Which of 14 crystals that contain silicon has a density of 5.077 g/cm³, within 0.300 g/cm³? The density is calculated for one candidate at a time, with PBEsol in VASP.

The known values of the mean atomic mass for all candidates are as follows.

```
candidate   structure  mean atomic mass (u)
Mg2SiPbP4         I-4                  51.0
NiSiN2           P3m1                  28.7
ZrHf7Si8         Cmmm                  97.8
Zr2NiPtSi2     P2_1/m                  82.1
HfRuSi           Pnma                 102.5
ZrHfSiO6           P2                  43.8
TaSi             Pnma                 104.5
TiIrRu2Si4         Pm                  69.3
Ir8SiGe3         Pmm2                 148.6
TiTaSi2        P2_1/m                  71.2
Ni4PtSi10        R-3m                  47.4
Co3PtSi3Ge         Pm                  66.1
Co2NiRuSi8       P2/m                  41.9
CoNi3Si4           R3                  43.4
```

Earlier results for crystals that contain silicon show that those with a higher mean atomic mass mostly have a higher density. This guides the choice of candidates. First in line is Ir8SiGe3, with a calculated value of 17.491 g/cm³. To bring the value down, the search moves to a lower mean atomic mass. With 41.9 u, Co2NiRuSi8 is chosen, and it gives 5.286 g/cm³. That matches the target of 5.077 g/cm³, so this is the crystal that was sought.